GPAW calculations with PBEsol guide the search. The target is a volume per atom of 12.701 Å³ for Ni3Pd3Si2Ge (P-6), within 0.007 Å³. We vary the biaxial strain in the (0001) plane. We can run the calculation only at 0, +0.8, +1.6 and +2.4 %.

The first run, at 0 %, gives 12.642 Å³. Our current result is too low. Because stretching a crystal usually gives it more volume, we choose +1.6 % next. That run gives 12.745 Å³. The linear estimate from the last two runs is about +0.92 %. The nearest setting we can use is +0.8 %. The result is 12.697 Å³. This lies within the tolerance of the target, so the search ends.